### Search among crystals of three elements for a given shear modulus

Target for this search: a shear modulus of 150.7 GPa, within 4.0 GPa, among 12 crystals of three elements. The candidates are calculated one by one with PET-MAD-S 1.6 in UPET 0.3.1. The table below lists the volume per atom of the candidates, taken from previous calculations.

```
candidate         structure  volume per atom (Å³)
CdAg2Au               P-3m1                18.152
CdZnS2               Pmc2_1                22.301
Li2AlRh               F-43m                13.213
Hg4TeSe3                 Cm                31.206
Cs5RbCl6               P2/m                34.653
BaAlSi                P-6m2                27.684
GaIn5Sb6               P3m1                33.982
Hf3WSi2                  C2                17.232
KTaO3      cubic perovskite                12.741
MgZn3Se4              P-43m                23.574
YAgSi                 P-62m                20.064
Sc2GaN3              P4/mmm                10.766
```

For crystals of three elements, previous results indicate that the shear modulus is mostly lower when the volume per atom is larger. This is used to order the candidates. The search began with BaAlSi. Its shear modulus came out as 40.7 GPa. The result falls short of the target. The next candidate is therefore Sc2GaN3, whose volume per atom is smaller at 10.766 Å³. Its result was 152.1 GPa. The result matches the target of 150.7 GPa, so this is the crystal that was looked for. The search took two runs.